This section concerns the pressure needed for the lattice parameter c of VMoN2 (P4/mmm) to reach 4.1260 Å, within a tolerance of 0.0020 Å. I ran LDA calculations in VASP at successive settings. Calculations can be carried out only at the following settings: 0, 3, 6 and 9 GPa.

The first run, at 0 GPa, gave 4.1568 Å. The value obtained so far was too high. Since pressure usually shortens the lattice parameters, I chose 6 GPa as the next setting, which gave 4.1357 Å. A linear estimate from the last two runs places the target near 8.8 GPa. I therefore ran at 9 GPa, the closest setting available, and obtained 4.1254 Å. This lies within the tolerance around the target of 4.1260 Å, so I ended the search after three runs.